The question is which pressure gives Mo (bcc) a mean nearest-neighbour distance of 2.677 Å, to within 0.001 Å, and it is answered by LDA calculations in VASP. Here the available settings are 0, 2.5, 5, 7.5 and 10 GPa, and results exist for no others.

At 0 GPa, the first run gives a value of 2.698 Å.

We know that pressure usually brings the atoms closer together. With the value so far too high, this tells us to continue with 5 GPa, and that run yields 2.684 Å.

On a straight line through the last two points, the target lies at about 7.5 GPa. The closest setting we can use is 7.5 GPa, and there the result is 2.677 Å.

This meets the target of 2.677 Å within the tolerance, which ends the search.